# Setting the lattice parameter c of HfNbO4 (P-4m2) through the choice of pressure

We seek the pressure at which the lattice parameter c of HfNbO4 (P-4m2) reaches 5.1550 Å within 0.0060 Å, using calculations with PET-OMat-S in UPET 0.3.1. The accessible settings are limited to 0, 1.5, 3 and 6 GPa.

We start at 0 GPa, which gives 5.1719 Å. The result is too high. It is known that pressure usually shortens the lattice parameters, which points to 3 GPa. The run at 3 GPa gives 5.1149 Å.

A straight line through the last two runs reaches the target at about 0.9 GPa. The nearest available setting, 1.5 GPa, gives 5.1442 Å. No setting meets the tolerance. The target 5.1550 Å lies between the results for the neighbouring settings 0 GPa and 1.5 GPa, and neither is close enough. The closest is 1.5 GPa, with 5.1442 Å. Linear interpolation reaches the target at about 0.9 GPa.